We search for the biaxial strain in the (111) plane that brings the volume per atom of ZnTe (zinc blende) to 28.59 Å³. The tolerance is 0.04 Å³. All runs use PET-OMAD-S in UPET 0.3.1. The settings available for runs are 0, +0.75, +1.5 and +2.25 %, and no others.

A run at +0.75 % comes first. It gives 28.30 Å³. So far the result is too low. Since stretching a crystal usually gives it more volume, the next run uses +1.5 %. The result is 28.60 Å³. This result meets the target. The search stops after two runs. Interpolated, the point where the value equals 28.59 Å³ lies near +1.475 %.